This search goes through 13 crystals that contain calcium to find one with a maximum zone-centre phonon frequency without LO shift of 780.1 cm⁻¹ within 30.0 cm⁻¹. The calculations use MACE-MPA-0 in MACE 0.3.16, one crystal at a time.

The table below gives the bulk modulus of the candidates, as obtained in earlier calculations.

| candidate | bulk modulus (GPa) |
|---|---|
| CaIn2Si2O8 (P-3c1) | 82.9 |
| Ca4SnAs (I4mm) | 35.5 |
| SrCaNb2O6 (Fm-3m) | 181.5 |
| Cs4CaPb3Br12 (Im-3m) | 19.9 |
| CaPbO2 (Pmma) | 47.2 |
| Ca3GeS (Pnma) | 39.5 |
| SrCaHf2O6 (Pmm2) | 137.9 |
| Ca3SiO (Pm-3m) | 56.3 |
| Ba2CaTa3O9 (P4/mmm) | 170.0 |
| CaPbC2O6 (R-3) | 65.0 |
| CaZn3O4 (P3m1) | 105.6 |
| CaLi4HgSn2 (R-3m) | 27.7 |
| Ca3Ru2O7 (I4/mmm) | 152.1 |

Since earlier results for crystals that contain calcium show that a higher bulk modulus mostly goes with a higher maximum zone-centre phonon frequency without LO shift, the bulk modulus serves as a guide in this search.

The search begins with CaZn3O4. Its calculated maximum zone-centre phonon frequency without LO shift is 544.6 cm⁻¹.

This is too low, so a crystal with a higher bulk modulus is next: SrCaHf2O6, whose bulk modulus is 137.9 GPa. It gives 787.6 cm⁻¹.

Since this is within the tolerance of the target, no further crystals need to be examined.